We look for the biaxial strain in the (0001) plane that brings the density of ZrSiC2 (P3m1) to 4.574 g/cm³, to within 0.010 g/cm³, with PBE calculations run in ABINIT 10.8.3. Only -4.5, -3, -1.5 and 0 % are available as settings for the runs.

The first run, at -1.5 %, gives 4.491 g/cm³.

The current result is too low. Because stretching a crystal usually lowers its density, the step goes to -3 %. It gives 4.571 g/cm³.

The result is close enough to 4.574 g/cm³, and the search ends here.